## Searching crystals of space group R-3m that contain iodine for a chosen minimum direct gap

Among 13 crystals of space group R-3m that contain iodine, we look for one with a minimum direct gap of 0.475 eV, to within 0.100 eV. Each candidate is calculated in turn with PBE, using VASP. Each candidate's mean atomic mass is known in advance. Here they are.

| candidate | mean atomic mass (u) |
|---|---|
| Cs4ZrSnI12 | 125.8 |
| Mn2PI | 66.9 |
| CaCdI2F2 | 74.0 |
| CuAg3I4 | 111.8 |
| Sr2IN | 79.0 |
| BaPbI2F2 | 106.1 |
| Cs4NbBiI12 | 130.9 |
| CaMgI2F2 | 59.4 |
| K2ICl | 60.1 |
| SrMgI4 | 103.3 |
| CsRbI2 | 118.0 |
| CaHgI2F2 | 88.7 |
| Cs4TiSnI12 | 123.4 |

We are guided by earlier results for crystals of space group R-3m that contain iodine, in which those with a higher mean atomic mass mostly show a smaller minimum direct gap.

Our first choice is CaCdI2F2. The result is 2.767 eV. That is too high, so we turn to a crystal with a higher mean atomic mass: CsRbI2, whose mean atomic mass is 118.0 u. It gives 3.806 eV. CsRbI2 did not behave as the rule of thumb predicts, since its result moved away from the target. So the mean atomic mass is not everything, and we continue. Since the value is too high, we pick a candidate with a higher mean atomic mass. That is Cs4NbBiI12, at 130.9 u, which yields 0.386 eV. With this crystal the target of 0.475 eV is met, and the search ends after three runs.